The target is a volume per atom of 11.50 Å³ for Hf2Ta2NbC5 (R-3m), with a tolerance of 0.03 Å³. The biaxial strain in the (0001) plane is varied, and each setting is calculated with SevenNet-l3i5 in SevenNet 0.13.0. Only the values -2, -1, 0, +1 and +2 % can be sampled in the calculations.

We start at 0 %. The result is 11.79 Å³.

The last value was too high. It is known that stretching a crystal usually gives it more volume. This points to -2 % as the next setting. The run gave 11.51 Å³. This result lies close enough to the target of 11.50 Å³. The search stops after two runs.